The aim of this search is the pressure that brings the density of WS2 (P6_3/mmc) to 8.093 g/cm³ within 0.030 g/cm³. All runs use r2SCAN+rVV10 in VASP. I can only run calculations at the following settings: 0, 2, 4 and 6 GPa.

I started at 2 GPa, which gives 7.889 g/cm³. The value so far was too low. Since pressure raises the density, I moved to 6 GPa, on the side this points to, and obtained 8.285 g/cm³. From a straight line through the two most recent points, the target should be near 4.1 GPa. Running at 4 GPa, the closest available setting, gives 8.104 g/cm³. This result lies within the tolerance, and I ended the search at this point.

I have collected every run mentioned above in the following table, in the order in which I made them.

```
pressure (GPa)  density (g/cm³)
2                         7.889
6                         8.285
4                         8.104
```